## Locating the biaxial strain in the (100) plane at which TaW (Cmme) attains a given in-plane stress

Calculations with PBEsol in GPAW 26.7.0 are used to locate the biaxial strain in the (100) plane at which the in-plane stress of TaW (Cmme) reaches 2.0 GPa to within 0.4 GPa. Runs are limited to -1, -0.5, +0.5 and +1 %, and no intermediate settings are available.

At +1 %, the starting point, the result is 3.8 GPa. Physically, more stretching needs more tensile stress. As the value so far is too high, the next run was made with -0.5 %, which yields -1.9 GPa.

A straight line through the last two runs reaches the target at about +0.53 %. The nearest available setting is +0.5 %, which gives 1.9 GPa. The result is within the tolerance of the target value, so no further runs are needed.